We look for a crystal among 16 crystals that contain tin whose volume per atom is 11.639 Å³, to within 1.000 Å³. Each candidate is calculated in turn with PET-MAD-S 1.6+D3(BJ), using UPET. The mean atomic mass of each candidate is already known and is listed in the following table.

| candidate | structure | mean atomic mass (u) |
|---|---|---|
| SnBr4 | P2_1/c | 87.67 |
| Cs2SnPbCl6 | P4/mmm | 80.44 |
| GeSnSb4Te8 | Cm | 121.37 |
| Ti2SnPbO6 | I4mm | 51.76 |
| TiSn3Se2S6 | Cm | 62.86 |
| Sn3SeS5 | P3m1 | 66.16 |
| CsRbSnF6 | P3m1 | 50.12 |
| Zn4SiGeSn2N8 | P1 | 44.48 |
| HfSi2SnO8 | Pmmm | 40.11 |
| SnO2 | C2/m | 50.24 |
| Ba2SnPbO6 | Fm-3m | 69.66 |
| SnSeS | C2/m | 76.58 |
| SnSiO4 | I4_1md | 35.13 |
| SnO2 | C222_1 | 50.24 |
| GeSn3Se3S5 | Pm | 68.83 |
| SnC | R3m | 65.36 |

For crystals that contain tin, previous results indicate that the volume per atom is mostly larger where the mean atomic mass is higher. This trend is used to choose candidates.

A first calculation, for CsRbSnF6, yields 17.701 Å³.

Since the value is too high, the next candidate is SnSiO4, with a lower mean atomic mass of 35.13 u. Its result is 9.883 Å³.

From a linear estimate through the last two results, the target lies near a mean atomic mass of 38.50 u. The closest remaining candidate is HfSi2SnO8, at 40.11 u, which gives 9.925 Å³.

That is below the target, so we choose Zn4SiGeSn2N8, whose mean atomic mass of 44.48 u is higher. It gives 11.955 Å³.

This is the crystal that was looked for, so the search ends here.